Using r2SCAN+SOC in the unnamed code, we go through 11 crystals of space group P-6m2 one by one, looking for a volume per atom of 10.89 Å³ within 0.60 Å³.

The following table gives the known mean atomic mass of each candidate.

| candidate | mean atomic mass (u) |
|---|---|
| BaPdAs | 106.2 |
| ZrNbN2 | 53.0 |
| LuTaS2 | 105.0 |
| TaMo3N4 | 65.6 |
| SrAlGe | 62.4 |
| NbMo3N4 | 54.6 |
| InAu2Bi | 179.4 |
| TaSbS2 | 91.7 |
| W3MoN4 | 87.9 |
| InCu6Sn | 76.9 |
| TaNb5N6 | 60.8 |

Among crystals of space group P-6m2, a higher mean atomic mass has mostly gone with a larger volume per atom in earlier results. We use that to guide the choice.

The first candidate is InCu6Sn, and its volume per atom comes out as 13.93 Å³.

The value lies above the target, and SrAlGe, whose mean atomic mass of 62.4 u is lower, is tried next. The result is 25.47 Å³.

With SrAlGe, the result went the wrong way despite the rule of thumb. The mean atomic mass is not the whole story, but we continue. Being too high, this points towards a lower mean atomic mass. The candidate ZrNbN2, with a mean atomic mass of 53.0 u, gives 11.29 Å³.

That matches the target of 10.89 Å³, and the search ends after three runs.